We want to find which of 12 crystals that contain bismuth has a volume per atom of 11.6 Å³, within 0.2 Å³. We calculate the volume per atom for one candidate at a time with PBE+U in VASP 6.6.1.

Each candidate comes with a known mean atomic mass, listed in the table below.

```
candidate    structure  mean atomic mass (u)
NbVBi3O9          P2_1                 65.34
Co2BiAsO6         Cmcm                 49.78
Ni3PtBi2O8         P-1                 65.51
CrBiO2F2          C2/c                 55.16
In2Co2Bi2O9       Pbam                 60.63
Sr5Mn2BiO10     I4/mmm                 50.94
NdGdBiSb3         C2/m                145.96
MnCrBiO6        P4_2nm                 45.77
V4BiO10           C2/m                 38.18
Sr2VBiO6          I4mm                 53.12
Sr2GdBiO6       P2_1/c                 63.75
Li4Ni3BiO8        R-3m                 33.80
```

The choice follows a trend from earlier results. In crystals that contain bismuth, the volume per atom is mostly larger when the mean atomic mass is higher.

1. Our first calculation treats NdGdBiSb3 and gives a volume per atom of 29.7 Å³.
2. Because the result is too high, we move to a lower mean atomic mass and choose MnCrBiO6 (45.77 u). Its result is 11.5 Å³.

The result falls within the tolerance, so this is the crystal the search is after.